Using PET-OMat-S in UPET, we searched for the biaxial strain in the (001) plane at which CuAu4 (C2/m) has a strain normal to the plane of -1.252 %, within 0.200 %. Only -1, -0.5, +0.5 and +1 % are available as settings for the runs.

A first calculation at -1 % yields 1.724 %. It is known that a crystal that is stretched in a plane usually gets thinner across it. The result so far was too high, so the next setting was +0.5 %. This gave -1.155 %. This is within the tolerance, and the search ends.